The shear modulus of crystals that contain phosphorus: locating a chosen value

One at a time, 9 crystals that contain phosphorus are calculated with PET-OMAD-S in UPET 0.3.1 until one shows a shear modulus of 53.27 GPa, within 2.00 GPa. Earlier calculations provide the formation energy for every candidate, as collected in the following table.

```
candidate          formation energy (eV/atom)
Mg2BeAsP (P3m1)                        -0.434
Al2PN (Pmn2_1)                         -0.783
Al3AsPN (Imm2)                         -0.574
Al4AsP3 (Pm)                           -0.259
Na3PSe4 (I-43m)                        -0.742
TaNb2P3 (Fdd2)                         -1.079
AlGa3P4 (R3m)                          -0.443
In6Sb3AsP2 (Pmm2)                      -0.107
K4Ag2AsP (Amm2)                        -0.354
```

For crystals that contain phosphorus, earlier results indicate that the shear modulus is mostly lower where the formation energy is higher. The search uses this as a guide. The search starts with Al3AsPN, which gives 47.68 GPa. Next, because the value is too low, comes Al2PN, whose formation energy of -0.783 eV/atom is lower. Its result is 54.25 GPa. Since this is within the tolerance of the target value, this crystal is the one that was looked for, found after two runs.